At which biaxial strain in the (001) plane does the band gap of Ge2SiN4 (Cc) reach 2.790 eV, to within 0.030 eV? Calculations with PBEsol in VASP answer the question. The available runs cover -1.5, -0.75, 0, +0.75 and +1.5 % and nothing in between.

The first run, at 0 %, gives 2.602 eV. The value is below the target. One point gives no direction, so we try +0.75 % next and get 2.441 eV. A linear estimate based on the last two runs lands at about -0.88 %, so the next run uses -0.75 %, the nearest available setting. It gives 2.716 eV. The last two results, joined by a straight line, suggest about -1.15 %. At -1.5 %, the nearest setting on offer, the value is 2.790 eV. This result falls inside the tolerance, and the search stops here.